It is asked which of 9 point defects in crystals that contain oxygen has a gap between filled and empty levels of 1.92 eV, within 0.20 eV. The gap between filled and empty levels is calculated with HSE06 in the unnamed code for one candidate at a time.

Values of the distance to the site's neighbours are available from earlier calculations for all candidates and are summarised in the following table.

```
candidate,crystal structure,defect,mean distance to neighbours (Å)
Ca3GeO,Pm-3m,"S-doped, cell of 40 atoms",2.5549
ZrO2,P2_1/c,"Ce-doped, cell of 24 atoms",2.2597
CdSbO3,R3,"In-doped, cell of 40 atoms",2.1916
SrTiO3,cubic perovskite,"Ce-doped, cell of 40 atoms",2.1188
RbReO4,I4_1/a,"Tc-doped, cell of 48 atoms",1.6997
BaWO4,I4_1/a,"Cs-doped, cell of 24 atoms",2.9912
HfO2,P2_1/c,"Ce-doped, cell of 24 atoms",2.2580
SiO2,C2/c,"Ge-doped, cell of 24 atoms",1.7260
SrCaO4,C2,"La-doped, cell of 54 atoms",2.4702
```

Among point defects in crystals that contain oxygen, earlier results indicate that the gap between filled and empty levels is mostly smaller where the distance to the site's neighbours is larger. The candidates are selected with this in mind.

The calculation is first performed for Ce-doped HfO2, yielding a gap between filled and empty levels of 4.01 eV. This result is too high, so a crystal with a larger distance to the site's neighbours is taken next: S-doped Ca3GeO, with a distance to the site's neighbours of 2.5549 Å. It gives 0.53 eV. A linear estimate from the last two results puts the target at a distance to the site's neighbours of about 2.4363 Å. The closest remaining candidate is La-doped SrCaO4 (2.4702 Å), for which 3.21 eV is obtained. It is expected, on the evidence of the completed runs and of the search rule, that the wanted crystal has a distance to the site's neighbours between 2.4702 Å and 2.5549 Å. No untried candidate is found in this interval, so the search ends here. Of the crystals computed, La-doped SrCaO4 came closest, with 3.21 eV.